I am searching for the biaxial strain in the (0001) plane that brings the band gap of GaN (wurtzite) to 1.727 eV, within 0.030 eV. Each run is a PBEsol calculation in Quantum ESPRESSO. I can only run the calculations at 0, +1.5, +3 and +4.5 %.

I started at +3 % and got 1.528 eV. The value is below the target. To find out which way to move, I ran +1.5 %, which gives 1.734 eV. Good enough: the result is within tolerance, and I made two runs in total. For exactly 1.727 eV, interpolation between runs gives a setting of about +1.55 %.